The aim was to find the biaxial strain in the (001) plane at which the mean nearest-neighbour distance of BP (zinc blende) reached 1.9318 Å, within 0.0020 Å. This was answered with PBEsol+D3(BJ) calculations in VASP. Runs were possible only at the following settings: -2.4, -1.2, 0, +1.2 and +2.4 %.

The first run, at +2.4 %, gave 1.9678 Å.

Because stretching a crystal usually moves its atoms apart and the value so far was too high, the setting 0 % was tried next. It gave 1.9440 Å.

A linear estimate from the last two runs put the target at about −1.2 %. The run was made at −1.2 %, the nearest available, and gave 1.9322 Å.

That met the target of 1.9318 Å within the tolerance, so the search stopped.